This example shows how to search for the strain along [11-20] under uniaxial stress that brings the density of HfSe2 (CdI2 type) to 7.584 g/cm³, within 0.008 g/cm³. Each run is a rev-vdW-DF2 calculation in Quantum ESPRESSO. Only the following settings are available for the runs: -2.4, -1.6, -0.8 and 0 %.

A first run at 0 % returns 7.490 g/cm³. At the moment the value is too low. It helps to recall that stretching a crystal usually lowers its density. Following this, we choose -1.6 %, and the result is 7.568 g/cm³. Since the last step did not go far enough, we carry on in the same direction to -2.4 % and obtain 7.609 g/cm³. Neither -2.4 % nor -1.6 % gives a result within the tolerance, even though the target of 7.584 g/cm³ lies between them and they are adjacent settings. The closest result is 7.568 g/cm³, from -1.6 %. If we join the two results with a straight line, the target is reached at about -1.91 %.

The runs discussed above are collected in the table below, in the order in which they were carried out.

| strain (%) | density (g/cm³) |
|---|---|
| 0 | 7.490 |
| -1.6 | 7.568 |
| -2.4 | 7.609 |